At what biaxial strain in the (001) plane does the volume per atom of WO3 (P4/ncc) come to 14.003 Å³, to within 0.040 Å³? I looked for it with PBEsol, run in the unnamed code. I can only run it at -2, -1, 0, +1 and +2 %.

The first run, at 0 %, gives 13.554 Å³.
The current value is too low. The relevant fact here is that stretching a crystal usually gives it more volume. Following it, the next setting is +1 %. That run gives 13.781 Å³.
Drawing a straight line through the last two points puts the target near +2.0 %. The nearest setting I can use is +2 %. It gives 14.005 Å³.
That is close enough to the target of 14.003 Å³, and I stopped there.